**Finding the biaxial strain in the (0001) plane that gives AlBPN (P3m1) a target mean nearest-neighbour distance**

I searched for the biaxial strain in the (0001) plane that gives AlBPN (P3m1) a mean nearest-neighbour distance of 1.7511 Å, accepting a deviation of 0.0010 Å. All runs used PBEsol with Quantum ESPRESSO. Calculations can only be run at the following settings: -3, -2, -1 and 0 %.

At 0 %, the calculation gives 1.7662 Å.

At this point the result is too high. It is known that stretching a crystal usually moves its atoms apart, so the search moves to -2 %. This gives 1.7506 Å.

This lies within the tolerance, so the search ends here.

Exactly 1.7511 Å would be expected at about -1.94 %, by interpolation between the runs.